Screening of crystals of space group R3m for a target maximum zone-centre phonon frequency without LO shift

This search looked for a crystal among 12 crystals of space group R3m with a maximum zone-centre phonon frequency without LO shift of 241 cm⁻¹, within 8 cm⁻¹. The maximum zone-centre phonon frequency without LO shift was computed one candidate at a time, with optB88-vdW in SIESTA. The known mean atomic mass of the candidates is listed in the next table.

```
candidate  mean atomic mass (u)
NbSbF                      77.9
Cd2AsBr                    94.9
MoTeS                      85.2
GaBAsP                     46.6
Hg2TeSe                   151.9
Cd2AsI                    106.7
PdPtS2                     91.4
ScBiTeSe2                 107.9
GaInS2                     62.2
In2SeS                     85.2
Cd2AsCl                    83.8
Zn4TeSe3                   78.3
```

Since earlier results for crystals of space group R3m mostly paired a higher mean atomic mass with a lower maximum zone-centre phonon frequency without LO shift, this was used to decide which candidate to try. I started with GaBAsP, which gave 695 cm⁻¹. Because the result was too high, the search turned to a higher mean atomic mass. ScBiTeSe2, with a mean atomic mass of 107.9 u, gave 238 cm⁻¹. This matched the target of 241 cm⁻¹, and the search was stopped.